SrTiO3 (P4mm): adjusting pressure to reach a set lattice parameter a

This search aimed to find the pressure that brings the lattice parameter a of SrTiO3 (P4mm) to 3.85 Å, within 0.01 Å. All runs used PBEsol in Quantum ESPRESSO. Runs were only possible at 0, 1.5, 3 and 6 GPa.

The first run, at 0 GPa, gave 3.89 Å. Because pressure usually shortens the lattice parameters and the last result was too high, the next setting followed directly: 3 GPa. Its run gave 3.87 Å. Drawing a straight line through the last two results put the target near 6.0 GPa. The closest setting we could use was 6 GPa. It gave 3.85 Å. This was close enough to 3.85 Å, which ended the search after three runs.